# Search over pressure for a target lattice parameter a in Pd (fcc)

This report covers a search for the pressure that gives Pd (fcc) a lattice parameter a of 3.9282 Å within 0.0020 Å, based on PBE calculations in CP2K. Runs can only be made at the following settings: 0, 1.5, 3, 4.5 and 6 GPa.

At 1.5 GPa, the first calculation yields 3.9431 Å.

The result so far is too high, and pressure usually shortens the lattice parameters. On that basis the search continues with 4.5 GPa, which returns 3.9219 Å.

A straight line through the last two runs reaches the target at about 3.6 GPa. The nearest available setting, 3 GPa, gives 3.9322 Å.

The search stops here without a result inside the tolerance. The target, 3.9282 Å, falls between the values from the neighbouring settings 3 GPa and 4.5 GPa. Setting 3 GPa gives the closest value, 3.9322 Å. By linear interpolation, the target would be reached at about 3.6 GPa.